Which of 10 crystals that contain vanadium has a net spin moment per atom of 0.42 μB, within 0.01 μB? Candidates were calculated one at a time using optB88-vdW in SIESTA 5.4.2. Before these calculations, all structures were relaxed with PBE.

Previously calculated densities of states near the Fermi level of the candidates are listed below.

\begin{tabular}{lrr}
\hline
candidate & structure & DOS within 0.2 eV of the Fermi level (states/eV per atom) \\
\hline
VWO4 & I-4m2 & 0.5 \\
Zr3VN & Cmcm & 0.9 \\
YHf2V & Pmm2 & 1.1 \\
TiVO4 & Cmmm & 0.5 \\
HfVO4 & I-4m2 & 0.6 \\
VBiSe2O2 & Cmmm & 0.6 \\
SrMgVO4 & I4mm & 0.3 \\
HfTiVN3 & Imm2 & 0.5 \\
TiVO4 & I-4m2 & 0.5 \\
V2O3 & R-3c & 1.0 \\
\hline
\end{tabular}

Previous results for crystals that contain vanadium had shown that a higher density of states near the Fermi level was mostly accompanied by a larger net spin moment per atom, and the next pick was based on this. The first candidate was TiVO4 (Cmmm), with a net spin moment per atom of 0.17 μB. With the result too low, the search moved to a higher density of states near the Fermi level: V2O3 (1.0 states/eV per atom), which gave 0.63 μB. Too high. The next candidate, HfVO4, had a lower density of states near the Fermi level (0.6 states/eV per atom) and gave 0.17 μB. Since the value fell short of the target, Zr3VN was chosen for its higher density of states near the Fermi level of 0.9 states/eV per atom. The result was 0.42 μB. The requirement was met, and no further crystals were examined.